Search among crystals that contain phosphorus for a target estimated Vickers hardness

Among 9 crystals that contain phosphorus, we looked for an estimated Vickers hardness of 6.56 GPa to within 0.30 GPa, calculating one candidate at a time with vdW-DF-C09 in SIESTA 5.4.2.

The mean nearest-neighbour distance of each candidate was already known from earlier calculations and is listed below.

```
candidate	structure	mean nearest-neighbour distance (Å)
Al2PN	R3m	2.0432
InBSbP	R3m	2.2131
GaP	wurtzite	2.3747
GaBP2	P3m1	2.0955
GaBP2	R3m	2.0870
BP	wurtzite	1.9724
In2PN	P-4m2	2.3161
InP	wurtzite	2.5652
AlP	wurtzite	2.3823
```

The choice followed earlier results for crystals that contain phosphorus, in which a larger mean nearest-neighbour distance was mostly accompanied by a lower estimated Vickers hardness.

A first calculation for GaBP2 (R3m) gave 11.77 GPa. The value was above the target. We moved to a larger mean nearest-neighbour distance and took InBSbP (2.2131 Å), which gave 6.68 GPa. The result was within the tolerance, and the search ended with this crystal.